We looked for the pressure at which the volume per atom of AlCuAg2 (P4/mmm) comes to 13.5 Å³, give or take 0.1 Å³. All runs were done with PBEsol in GPAW 26.7.0. Keep in mind that results exist only at 0, 4, 8 and 16 GPa.

The first run, at 0 GPa, gives 14.9 Å³. The value so far is too high. Since pressure lowers the volume per atom, the next setting to try is 4 GPa, which gives 14.5 Å³. Going by a straight line through the last two runs, the target should be at about 14.0 GPa. Running at the nearest setting, 16 GPa, gives 13.5 Å³. That is within the tolerance, so the search stops here.